Target Young's modulus in crystals that contain gallium

Using PET-OMAD-S+D3(BJ) in UPET, the Young's modulus is calculated for candidates from 10 crystals that contain gallium in turn until one lies within 4.0 GPa of 112.9 GPa. For each candidate, the mean nearest-neighbour distance from earlier calculations is given below.

| candidate | mean nearest-neighbour distance (Å) |
|---|---|
| Ga4InSb5 (I-4m2) | 2.6351 |
| Ga5SbAs4 (Cm) | 2.4425 |
| Ga6SbAsP4 (Cm) | 2.3575 |
| AlGa2Sb3 (I-4m2) | 2.6193 |
| GaB5N6 (P-62m) | 1.4863 |
| AlGa2As2N (I-4m2) | 2.2247 |
| Y2Al3GaN6 (P3m1) | 2.1315 |
| GaAlP2 (R3m) | 2.3395 |
| GaIn2Sb2As (Imm2) | 2.5772 |
| LiGaSeS (P2/c) | 2.4785 |

The candidates are crystals that contain gallium. For such crystals that contain gallium, earlier results link a larger mean nearest-neighbour distance with a lower Young's modulus in most cases. The choice relies on this link.

1. Starting with Ga5SbAs4, the result is 91.5 GPa.
2. The value falls short of the target, so the search moves to a smaller mean nearest-neighbour distance. GaAlP2, at 2.3395 Å, gives 112.3 GPa.

The value falls inside the tolerance. This is the crystal the search was for.